Finding the biaxial strain in the (001) plane that gives Ba4MgZnAs4 (I222) a chosen volume per atom

The question is which biaxial strain in the (001) plane brings the volume per atom of Ba4MgZnAs4 (I222) to 32.104 Å³, within 0.050 Å³. Runs with PET-OMat-S in UPET are used to find it. The calculations are available only at the following settings: -2.25, -1.5, -0.75 and 0 %.

The first run, at -0.75 %, gives 31.751 Å³.

The last result was too low. The correction follows from the fact that stretching a crystal usually gives it more volume. The next run was made at 0 %. This gave 32.078 Å³.

The result meets the target of 32.104 Å³ within the tolerance. No further run is needed, and the search ends after two runs.